The aim is to find, among 10 crystals that contain titanium, one whose elastic constant C11 equals 424.84 GPa within 10.00 GPa. Candidates are calculated one at a time with PET-OMat-S, using UPET 0.3.1.

Earlier calculations give the formation energy for every candidate, as listed in the following table.

| candidate | structure | formation energy (eV/atom) |
|---|---|---|
| Ti2WSiC4 | P3m1 | 0.0366 |
| TiCrSb | P-62m | -0.1026 |
| TiN | rock salt | -1.7827 |
| YTi3N4 | Pm-3m | -1.5699 |
| TiGa5Fe2 | I4/mmm | -0.1971 |
| ZrTiTaN3 | P3m1 | -1.5050 |
| Zr2Hf2TiN5 | R-3m | -1.7984 |
| ZrTiSi | P-62m | -0.7746 |
| Ti2Pt2SiGe | R3m | -0.9134 |
| Ti4MoCN4 | R3m | -1.3660 |

Earlier results for crystals that contain titanium show that those with a higher formation energy mostly have a lower elastic constant C11. This guides the choice of candidates.

The calculation begins with ZrTiSi and yields 217.50 GPa. This is below the target, so a crystal with a lower formation energy is next: Zr2Hf2TiN5, with -1.7984 eV/atom. It gives 419.82 GPa. The search is thus complete after two runs, with this crystal as the result.